### Identifying a crystal with the target band gap among crystals of space group Cm

The aim is to find, among 12 crystals of space group Cm, a crystal whose band gap is within 0.300 eV of 2.702 eV. Each candidate is calculated in turn with G0W0@PBE in VASP. All crystal structures were relaxed beforehand with r2SCAN. The table gives the known mean atomic mass of each candidate.

```
candidate    mean atomic mass (u)
AlIn3SbAsP2                  78.8
AlGaB2N4                     21.8
AlInAsP                      61.9
ScAl3O6                      22.2
KPH2SO3                      19.0
Al3In3AsP5                   54.6
AlGaIn4N6                    53.3
KPTeH2O3                     31.0
AlGa2InAs4                   72.6
Ge5Te4S                      90.6
Li2AsPS6                     31.2
AlGaIn2P4                    56.3
```

The choice uses the trend found earlier for crystals of space group Cm: a higher mean atomic mass mostly comes with a smaller band gap. First, KPTeH2O3 is calculated, giving 5.375 eV. Being too high, the result calls for a higher mean atomic mass. AlGaIn2P4, with 56.3 u, gives 1.954 eV. A straight line through the last two results puts the target at a mean atomic mass of about 50.8 u. Of those left, AlGaIn4N6 (53.3 u) comes nearest and gives 1.165 eV. Against the rule of thumb, AlGaIn4N6 moved the result away from the target. The mean atomic mass is evidently not the only factor, and the search goes on. Since the result is too low, we turn to a lower mean atomic mass and take Li2AsPS6 (31.2 u). It gives 2.877 eV. This crystal matches the target of 2.702 eV within tolerance and is the one sought, found after four runs.